## Finding the biaxial strain in the (110) plane that gives CuRh2Se4 (spinel) a chosen strain normal to the plane

Calculations with CHGNet 0.3.0 in the chgnet package are used to answer one question: at which biaxial strain in the (110) plane does CuRh2Se4 (spinel) reach a strain normal to the plane of 0.757 %, within 0.200 %? The available settings are limited to -1, -0.5, +0.5 and +1 %. Other settings cannot be computed.

A first calculation at +1 % gives -1.616 %. Here the result is too low. Since a crystal that is stretched in a plane usually gets thinner across it, we can tell where to look rather than guess. The next run uses +0.5 %, and it yields -0.800 %. Following the straight line through the last two runs leads to about -0.45 %. So the next run is at -0.5 %, which yields 0.812 %. This is within the tolerance of the target, so the search ends after three runs.

The table below lists every run described above, in the order in which it was made.

```
strain (%)  normal strain (%)
1                      -1.616
0.5                    -0.800
-0.5                    0.812
```